I search 9 films with (010) faces for an ionisation energy of 5.40 eV, allowing 0.10 eV. One candidate at a time, I compute the ionisation energy with LDA in GPAW 26.7.0. I did not relax the structures again, as this had been done beforehand with r2SCAN.

From earlier calculations, the candidates have the following band gaps.

```
candidate          crystal structure    film  band gap (eV)
GaIn2SbAs2(010)                 Imm2  12.9 Å          0.471
SiGeO4(010)                     Cmmm   9.2 Å          1.994
PbCl2(010)                      Pnma   4.5 Å          3.076
Al2GaAs2P(010)                  Imm2  17.8 Å          0.958
AlGaInP3(010)                     Cm   5.9 Å          0.590
Ga3In3Sb2As4(010)                 Cm  12.8 Å          0.478
HfTiSe4(010)                  P2_1/m   7.7 Å          0.750
Al2GaAsP2(010)                  Imm2   3.9 Å          1.978
PbF2(010)                       Pnma   9.6 Å          4.083
```

Earlier results for films with (010) faces show that those with a larger band gap mostly have a higher ionisation energy. I use this to choose the next candidate.

1. My first choice is Ga3In3Sb2As4(010), which gives 4.70 eV.
2. The result is below the target. Next I try Al2GaAs2P(010), whose band gap is larger (0.958 eV), and obtain 5.43 eV.

This is the crystal I was looking for, found after two runs.